The question addressed here is what strain along [100] under uniaxial stress gives KHf2BiO6 (Pmm2) a density of 7.97 g/cm³, allowing a deviation of 0.01 g/cm³. It is answered by calculations with PET-OMat-S in UPET. The available settings are limited to -1.5, 0, +1.5 and +3 %.

A first calculation at 0 % gives a value of 8.11 g/cm³. So far the value is too high. It is known that stretching a crystal usually lowers its density. The search therefore continues with +3 %, and the result is 7.97 g/cm³. This value meets the target within the tolerance, and the search is therefore complete.